A crystal of the required substitution energy among point defects in crystals that contain nitrogen

We searched among 8 point defects in crystals that contain nitrogen for one with a substitution energy of 2.7 eV, within 0.1 eV, calculating the substitution energy of one candidate at a time with PBEsol in VASP. The change in volume per atom of each candidate was already known from earlier calculations and is listed below.

```
candidate,crystal structure,defect,change in volume (%)
LiSiNO,Pca2_1,"Ag-doped, cell of 32 atoms",3.2
Al2GaInN4,P-42m,"Hg-doped, cell of 32 atoms",2.9
ScIn3N4,P3m1,"O-doped, cell of 32 atoms",0.6
Zr2InN,P6_3/mmc,"Hf-doped, cell of 32 atoms",-0.2
YScAlInN4,Cm,"C-doped, cell of 32 atoms",1.0
HfNb2CN2,P-3m1,"Si-doped, cell of 24 atoms",4.8
MgSiN2,P3m1,"C-doped, cell of 36 atoms",0.4
Zr3HfN4,Cmmm,"Ti-doped, cell of 32 atoms",-0.9
```

The choice was guided by earlier results for point defects in crystals that contain nitrogen: among them, a larger change in volume per atom mostly came with a higher substitution energy. The search started with Si-doped HfNb2CN2. Its substitution energy was 3.0 eV. Being too high, the result led to the choice of Ag-doped LiSiNO, a crystal with a smaller change in volume per atom of 3.2 %, which yielded 3.8 eV. Contrary to the rule of thumb, the value for Ag-doped LiSiNO lay further from the target, which showed that change in volume per atom alone did not decide the outcome. We continued. Since the last result was too high, a candidate with a smaller change in volume per atom was taken. For Hg-doped Al2GaInN4 (2.9 %), 6.2 eV was obtained. Against expectation, Hg-doped Al2GaInN4 took the result further from the target. This showed that more than change in volume per atom was involved, and the search continued. Being too high, the result led to the choice of C-doped MgSiN2, a crystal with a smaller change in volume per atom of 0.4 %, which yielded 2.7 eV. The result was within the tolerance of the target, which identified this crystal as the one sought.